**Choosing a crystal with a set minimum optical phonon frequency from a group of crystals of space group R3c**

Among 12 crystals of space group R3c, the aim was to find one with a minimum optical phonon frequency of 158 cm⁻¹, within 8 cm⁻¹. Each candidate was calculated separately with PET-OMat-S in UPET.

For each candidate, the bulk modulus was known from earlier calculations. The values were as follows.

```
candidate	bulk modulus (GPa)
Au3PS3	30.8
RuBiO3	144.4
GaInS3	67.1
AlInS3	79.6
TiAlO3	192.1
CrCoO3	194.3
ZnSiS3	82.5
Zr3CN	176.3
MgTiO3	151.8
AlGaS3	89.3
LiNbO3	105.7
Ag3BiS3	22.4
```

Since earlier results for crystals of space group R3c mostly paired a higher bulk modulus with a higher minimum optical phonon frequency, this was used to decide which candidate to try.

The first candidate was Ag3BiS3, with a calculated minimum optical phonon frequency of 18 cm⁻¹.

Because the result was too low, the search turned to a higher bulk modulus. RuBiO3, with a bulk modulus of 144.4 GPa, gave 81 cm⁻¹.

This was too low, so a crystal with a higher bulk modulus was chosen next: CrCoO3, whose bulk modulus was 194.3 GPa. It gave 240 cm⁻¹.

The last two results, joined by a straight line, pointed to a bulk modulus of about 168.6 GPa. The next candidate was therefore Zr3CN, with 176.3 GPa, and it gave 147 cm⁻¹.

A linear estimate based on the last two results gave a bulk modulus of about 178.4 GPa. The closest remaining candidate, TiAlO3 at 192.1 GPa, gave 204 cm⁻¹.

The search was stopped because no untried candidate had a bulk modulus between 176.3 GPa and 192.1 GPa, which was the range where the results and the search rule placed the wanted crystal. The nearest value found was 147 cm⁻¹, for Zr3CN.